I looked for the pressure that gives HfPbSO2 (P4/mmm) a change in volume per atom of −7.296 %, allowing 0.300 % either way. The calculations use PBE in CP2K 2026.2. The available runs cover 2.5, 5, 7.5 and 10 GPa and nothing in between.

I start at 7.5 GPa and get −5.681 %. Since the result is too high and one point gives no direction, I add a run at 5 GPa. It gives −3.986 %. A linear estimate gives about 9.9 GPa. The nearest available setting is 10 GPa, and there the value is −7.225 %. That is close enough, so no further runs were needed.